**Dependence of the lattice parameter a of Li3SnC2 (Imm2) on pressure**

A target lattice parameter a of 3.9266 Å, with a tolerance of 0.0200 Å, is set for Li3SnC2 (Imm2). The required pressure is located by calculations with PBE in GPAW. The available settings are limited to 0, 2, 4 and 8 GPa.

The initial calculation is performed at 0 GPa and yields 4.2036 Å.
Because pressure usually shortens the lattice parameters, and the value so far is too high, the search was moved to 2 GPa. A value of 4.0632 Å was found.
The last two runs, joined by a straight line, point to about 3.9 GPa. The nearest setting that can be used is 4 GPa, where 3.9389 Å is found.
The result is close enough to 3.9266 Å, so the search is ended. In total, three runs were made.

The table below lists every run described above, in the order performed.

| pressure (GPa) | a (Å) |
|---|---|
| 0 | 4.2036 |
| 2 | 4.0632 |
| 4 | 3.9389 |